Which share of S replaced by Se gives BiSCl (Pnma) a volume per atom of 25.73 Å³ within 0.10 Å³? Calculations with rev-vdW-DF2 in VASP answer this. Runs are restricted to 0, 25, 50, 75 and 100 %, with no intermediate settings possible.

The first run, at 50 %, gives 27.21 Å³. The value is too high, but a single point gives no direction. At 25 % the result is 26.37 Å³. A linear estimate from the last two points gives about 6 %. The closest setting available, 0 %, gives 25.69 Å³. This meets the target within the tolerance, which ends the search.

For reference, the full sequence of runs is tabulated below.

```
share replaced (%)  volume per atom (Å³)
50                                 27.21
25                                 26.37
0                                  25.69
```